Using PBEsol in VASP, we calculate the formation energy of 13 crystals that contain hafnium one by one until a value of −2.19 eV/atom, within 0.10 eV/atom, is found.

The following table lists the mean nearest-neighbour distance of the candidates, taken from earlier calculations.

```
candidate          mean nearest-neighbour distance (Å)
HfW3Se8 (P1)                                     2.526
ZrHf3C4 (P4/mmm)                                 2.300
HfSn3O8 (P2)                                     2.037
HfNb3Se5O3 (Pmm2)                                2.203
MgHfAl4N6 (Cm)                                   1.911
Ba2ZrHfAs4 (P4mm)                                2.694
Hf4CN2 (I4/mmm)                                  2.224
HfTi3Se8 (C2/m)                                  2.509
Hf2NbWO8 (Pm)                                    2.018
Hf2NbVO8 (C222)                                  1.994
ZrHfTi2Si8 (Cm)                                  2.521
HfO2 (P3_221)                                    1.936
HfTi3Se8 (P1)                                    2.517
```

The choice of candidates follows a trend from earlier results for crystals that contain hafnium: a larger mean nearest-neighbour distance mostly comes with a higher formation energy.

The first candidate is HfNb3Se5O3, with a calculated formation energy of −1.48 eV/atom. Being above the target, the result calls for a smaller mean nearest-neighbour distance. The next candidate, Hf2NbVO8 at 1.994 Å, gives −3.08 eV/atom. A straight line through the last two results puts the target at a mean nearest-neighbour distance of about 2.110 Å. Of the remaining candidates, HfSn3O8 comes nearest (2.037 Å), and it gives −2.22 eV/atom. This crystal is therefore the one sought, found after three runs.